# Target formation energy among crystals that contain bismuth

This record asks which of 11 crystals that contain bismuth has a formation energy of -1.41 eV/atom, to within 0.08 eV/atom. The formation energy is calculated for one candidate at a time with PBE in Quantum ESPRESSO.

Previous calculations supply the volume per atom of each candidate, shown in the table that follows.

| candidate | structure | volume per atom (Å³) |
|---|---|---|
| Ba3BiN | P6_3/mmc | 35.055 |
| NaBiF4 | R-3m | 15.765 |
| TaBiN2Cl2 | Cmmm | 19.224 |
| BiF3 | Fm-3m | 12.081 |
| Cr2BiAsO6 | R3 | 12.329 |
| NaLuBiI | P4/mmm | 31.379 |
| AlInBiP | Pmm2 | 29.345 |
| Zr6BiSb | P-6m2 | 22.617 |
| Sn2Bi2O7 | Fd-3m | 14.139 |
| Cd2BiAsS6 | P-31m | 25.839 |
| Be3BiP | Pmm2 | 16.464 |

Among crystals that contain bismuth, a larger volume per atom has mostly gone with a higher formation energy in earlier results. The search used this as a guide.

First candidate: Zr6BiSb, -0.29 eV/atom. With the result too high, the next choice is Cr2BiAsO6, which has a smaller volume per atom (12.329 Å³). The calculation gives -1.37 eV/atom. The result lies within the tolerance, which makes this the crystal being looked for.